The search varies the biaxial strain in the (0001) plane until the density of TaMoSeS3 (P3m1) matches 6.548 g/cm³ within 0.008 g/cm³, using r2SCAN+D3(BJ) in VASP 6.6.1. Only the settings -0.5, 0, +0.5 and +1 % are available for this search.

The search begins at 0 %, which yields 6.490 g/cm³.

The current value is too low. It is known that stretching a crystal usually lowers its density. This points the search to -0.5 %, and the run there gives 6.543 g/cm³.

With this result inside the tolerance, the search concludes after two runs.